For Ti2NiMoSi4 (Pm), the question is which shear strain between [010] and [001] gives a mean nearest-neighbour distance of 2.340 Å within 0.002 Å. It is answered with MACE-MPA-0 calculations, run in MACE. Runs are possible at 0, +2.25, +4.5 and +6.75 %, and not at any setting in between.

The result of the first run, at +2.25 %, is 2.366 Å.
The value is too high, but one run alone does not show the direction. A run at +6.75 % follows and gives 2.339 Å.
This meets the target of 2.340 Å within the tolerance, and no further runs are needed.